Which of the crystals that contain selenium has the wanted Fermi velocity

I looked for a crystal among 12 crystals that contain selenium with a Fermi velocity of 2.6 ×10⁵ m/s within 0.1 ×10⁵ m/s, calculating one candidate at a time with LDA in VASP. Earlier calculations already give the mean nearest-neighbour distance of every candidate. They are listed below.

```
candidate  structure  mean nearest-neighbour distance (Å)
YCoTeSe         P3m1                               2.5739
ScSe       rock salt                               2.6750
HfSe       NiAs type                               2.6812
NiSe       NiAs type                               2.4446
PdTeSe          P3m1                               2.5841
NbSe2           R-3m                               2.5839
MnSe       rock salt                               2.5456
CdSe       rock salt                               2.7899
TaPbSe2        P-6m2                               2.6722
PdSe        P4_2/mmc                               2.4127
YSe        rock salt                               2.8242
TiSe2      CdI2 type                               2.5147
```

Earlier results for crystals that contain selenium point to a rule that holds for most of them: a larger mean nearest-neighbour distance goes with a higher Fermi velocity. The candidates were picked on that basis. The first candidate is ScSe, with a Fermi velocity of 6.8 ×10⁵ m/s. Too high. I moved to a smaller mean nearest-neighbour distance with PdSe (2.4127 Å), which gives 2.6 ×10⁵ m/s. So this crystal is the one that was wanted, and no further candidates need to be checked.